## Searching crystals that contain germanium for a chosen density

Calculations with PBEsol in GPAW are used to find which of 9 crystals that contain germanium has a density of 9.391 g/cm³. Candidates are taken one by one, and a deviation of up to 0.300 g/cm³ is accepted. For each candidate, the mean atomic mass is already available:

```
candidate          mean atomic mass (u)
GeSnSe2S2 (C2)                     68.9
SiGe2 (P3m1)                       57.8
Si4GeC3 (Amm2)                     27.6
Ge3Pb (Cm)                        106.3
ZnRu2Ge (P4/mmm)                   85.0
Co2Pd2SiGe (P3m1)                  71.9
ZrTiSiGe (Pmmm)                    60.0
AgPd2Ge (Heusler)                  98.3
Ge3SnO8 (Pmmm)                     38.7
```

Earlier results for crystals that contain germanium show that those with a higher mean atomic mass mostly have a higher density. This guides the choice of the next candidate. For a start, Si4GeC3 is taken. Its density is 3.640 g/cm³. That is too low, so the next candidate has a higher mean atomic mass: ZnRu2Ge, with 85.0 u. It gives 10.601 g/cm³. A straight line through the last two results puts the target at a mean atomic mass of about 75.0 u. Of the remaining candidates, Co2Pd2SiGe comes nearest, with 71.9 u, and gives 9.363 g/cm³. That settles it: this is the crystal that was looked for.